The question is at which pressure the Fermi velocity of CuRh (Cmmm) reaches 3.73 ×10⁵ m/s, within 0.01 ×10⁵ m/s. This can be answered with calculations using r2SCAN in GPAW. Of all the settings one might want, only 0, 3, 6 and 12 GPa can actually be computed.

A first run at 0 GPa comes out at 3.64 ×10⁵ m/s. At an end of the range, the first value was too low. There is nothing further out to try, so the search steps inward to 6 GPa, where the value is 3.72 ×10⁵ m/s. This result is close enough to 3.73 ×10⁵ m/s, and the search ends after two runs.